**Which of the crystals that contain magnesium meets a target minimum direct gap**

Among 15 crystals that contain magnesium, one with a minimum direct gap of 0.8 eV within 0.2 eV is the goal. We compute the minimum direct gap candidate by candidate with PBE in CP2K 2026.2.

Earlier calculations give the volume per atom of each candidate, as the table below lists.

```
candidate  structure  volume per atom (Å³)
MgPbC2N4        C2/m                14.366
Mg4Te3Se       P-4m2                33.226
La2MgTiO6     P2_1/c                12.631
Sr2MgWO6       Fm-3m                12.848
MgCO3           R-3c                 9.851
MgSiN2          R-3m                 8.724
Mg3Zn2S5        Immm                17.607
MgPbSe2         R-3m                25.698
BaMgF4          R-3m                15.453
Mg4PdO6         R-3c                11.303
MgTi2O5         Cmcm                11.738
Mg4ZrHfO8       C2/m                12.173
MgScS2I        I-4m2                27.637
MgTiO3           R-3                10.648
MgAl2S4       spinel                19.294
```

For crystals that contain magnesium, earlier results link a larger volume per atom to a smaller minimum direct gap in most cases, and the search relies on this link.

First in line is MgPbC2N4, with a calculated minimum direct gap of 1.6 eV.

That is too high, so the next candidate has a larger volume per atom: Mg3Zn2S5, at 17.607 Å³. It gives 1.3 eV.

The linear estimate from the two latest results points to a volume per atom near 23.009 Å³. The closest remaining candidate is MgPbSe2, at 25.698 Å³, which yields 0.9 eV.

This crystal fits the target of 0.8 eV, and the search concludes after three runs in total.